Matching a required band gap of Pb3O4 (Pbam) through the biaxial strain in the (100) plane

The aim of this part was to find the biaxial strain in the (100) plane at which the band gap of Pb3O4 (Pbam) reached 1.721 eV, within 0.007 eV. To answer this, calculations were run with mBJ in VASP 6.6.1. The crystal structures used here had been relaxed beforehand with r2SCAN. We were able to run the calculations at -1.5, -0.75, 0, +0.75 and +1.5 % and at no other settings.

At +1.5 %, the first calculation gave 1.675 eV.

With the first result too low at the outermost setting, only one direction was left to search. I then ran 0 %, and it gave 1.740 eV.

A linear estimate based on the last two runs gave about +0.44 %. The run at the nearest available setting, +0.75 %, gave 1.707 eV.

In the end no available setting worked. The target, 1.721 eV, was between the values from 0 % and +0.75 %, and both missed the tolerance. The best of these was +0.75 % at 1.707 eV. A linear fit between the two results suggested about +0.43 %.